Which of the films with (100) faces has the wanted ionisation energy?

Which of 11 films with (100) faces has an ionisation energy of 5.3 eV, within 0.1 eV? I calculate the ionisation energy with PBEsol in GPAW, one candidate at a time. For each candidate, the mean nearest-neighbour distance is known from earlier calculations and is given here.

| candidate | crystal structure | film | mean nearest-neighbour distance (Å) |
|---|---|---|---|
| AlIn4SbP4(100) | I-4 | 18.7 Å | 2.49 |
| Al2GaAs3(100) | I-4m2 | 10.0 Å | 2.45 |
| HfGeO4(100) | Cmmm | 13.0 Å | 1.91 |
| NaAlGe(100) | P4/nmm | 4.2 Å | 2.64 |
| Sc2GeS4(100) | I-4m2 | 5.2 Å | 2.43 |
| LiAgSe(100) | P2_1 | 12.3 Å | 2.54 |
| ZnCd2S3(100) | C2 | 6.0 Å | 2.34 |
| GaInS2(100) | Pmn2_1 | 7.6 Å | 2.40 |
| HgGeSe2(100) | Pmn2_1 | 9.8 Å | 2.44 |
| Ga3SbAs2(100) | Imm2 | 4.1 Å | 2.45 |
| Te2Se(100) | C2 | 14.4 Å | 2.66 |

I choose the next candidate using a trend from earlier results: in films with (100) faces, a larger mean nearest-neighbour distance mostly comes with a lower ionisation energy. My first calculation is for LiAgSe(100), and it gives 4.9 eV. Too low, so the next candidate should have a smaller mean nearest-neighbour distance. I pick Al2GaAs3(100), with 2.45 Å, which gives 5.2 eV. So this is the crystal the search was after, and I stop here.